**Finding the pressure that gives TiSe2 (CdI2 type) a chosen mean nearest-neighbour distance**

Using GPAW 26.7.0 with LDA, we search for the pressure at which TiSe2 (CdI2 type) reaches a mean nearest-neighbour distance of 2.4874 Å, within 0.0010 Å. Calculations are available only at the following settings: 0, 1.5, 3 and 4.5 GPa.

The first run, at 0 GPa, gives 2.5123 Å. The value so far is too high. Since pressure usually brings the atoms closer together, the next setting should lie on the side this indicates, so we try 3 GPa. It gives 2.4957 Å. Taking the last two runs and joining them with a straight line, we expect the target at roughly 4.5 GPa. The closest available setting, 4.5 GPa, gives 2.4881 Å. That is close enough to 2.4874 Å, and the search stops after three runs.